The study seeks the pressure at which ZnTe (zinc blende) has a bulk modulus of 55.24 GPa, within 0.50 GPa. We run PBEsol in VASP to find it. Runs are available at 0, 0.5, 1, 1.5 and 2 GPa and at no other setting.

The first run, at 0 GPa, gives 50.72 GPa. With the first run at an end setting already too low, the search continues in the one direction left open. It tries 0.5 GPa and obtains 53.09 GPa. A straight line through the two latest points meets the target near 0.95 GPa. At 1 GPa, the closest available setting, we obtain 55.46 GPa. This falls inside the tolerance, and no further run is needed.